At which biaxial strain in the (0001) plane does the in-plane stress of Si5Ge2C3 (R3m) reach 1.7 GPa, within 0.2 GPa? Calculations with PBEsol in Quantum ESPRESSO 7.5 answer this. We can compute results at -1, -0.5, +0.5 and +1 %, and at no other setting.

At +0.5 %, the first run yields 0.8 GPa.

A value that is too low calls for a change of setting. Since more stretching needs more tensile stress, the change went toward +1 %. This gave 1.6 GPa.

The result lies within the tolerance. No further runs are needed.